To find the biaxial strain in the (10-10) plane at which the strain normal to the plane of IrRu (WC type) comes to 0.6 % (within 0.1 %), I ran PBEsol calculations in Quantum ESPRESSO 7.5. As for the grid, it covers -1, -0.5, +0.5 and +1 % and nothing in between, since no other settings could be run.

At +1 %, the first calculation comes out at -0.6 %. Here the physics helps: a crystal that is stretched in a plane usually gets thinner across it. With the current value too low, the search moves to -0.5 %, giving 0.3 %. From a linear estimate through the last two runs, the target should be near -1.00 %. The closest available setting, -1 %, gives 0.6 %. That matches 0.6 % within tolerance, so the search is done.